Which biaxial strain in the (0001) plane gives ScInN2 (R-3m) a minimum optical phonon frequency of 124.7 cm⁻¹, within 0.8 cm⁻¹, is determined here by calculations with PBEsol in GPAW 26.7.0. Runs could be performed at -2.4, -1.2, 0, +1.2 and +2.4 % and at no other settings.

The first run, at 0 %, gives 133.6 cm⁻¹. Too high as it stands, the result leaves the direction open, so the next run is placed at -1.2 %. It gives 137.3 cm⁻¹. Drawing a straight line through the last two results puts the target near +2.9 %, so the next run is at +2.4 %, the closest setting available. It gives 124.5 cm⁻¹. That result is within the tolerance, and no further runs were needed.